Selecting from crystals that contain indium by their volumes per atom

The aim of this search is to find which of 14 crystals that contain indium has a volume per atom of 14.8 Å³, within 0.8 Å³. The volume per atom is calculated with MACE-MPA-0 in MACE for one candidate at a time.

The table below lists the candidates together with their mean atomic mass, which is already known.

\begin{tabular}{lrr}
\hline
candidate & structure & mean atomic mass (u) \\
\hline
GaInCdO4 & Imma & 51.56 \\
AlInCu2O4 & P-3m1 & 41.61 \\
InCuO2 & P3m1 & 52.59 \\
Hf2InC & R3m & 120.95 \\
Al2InP3 & P3m1 & 43.62 \\
In2Ni2CuAg & Amm2 & 86.41 \\
Ga2In2Sb3As & Amm2 & 101.16 \\
Ga2In2Sb3As & Pm & 101.16 \\
Ti3InN & Pm-3m & 54.49 \\
Al2Ga3InSb4As2 & Cm & 84.57 \\
ZnIn2GeO6 & P-6m2 & 46.36 \\
TaInSe4 & Cmmm & 101.94 \\
In5As4P & Imm2 & 90.48 \\
InAu2Sb & Pmmn & 157.63 \\
\hline
\end{tabular}

Earlier results suggest a useful rule for crystals that contain indium: where the mean atomic mass is higher, the volume per atom is mostly larger as well. The search followed this rule in choosing candidates. For ZnIn2GeO6, the first candidate, the volume per atom is 12.5 Å³. As this is below the target, the next candidate is Ti3InN, whose mean atomic mass of 54.49 u is higher. Its calculation yields 14.9 Å³. The result agrees with the target of 14.8 Å³ within the tolerance, and the search among the crystals ends here.